The aim is to find the biaxial strain in the (001) plane at which ZnCu2GeTe4 (I-4) has a volume per atom of 26.08 Å³ to within 0.03 Å³, using LDA in CP2K. We can carry out calculations at -1.6, -0.8, 0, +0.8 and +1.6 %, and at no other settings.

At 0 % the result is 26.25 Å³. The current value is too high. As stretching a crystal usually gives it more volume, −0.8 % is the sensible next step, and it gives 26.07 Å³. That meets the tolerance, and the search finishes after two runs.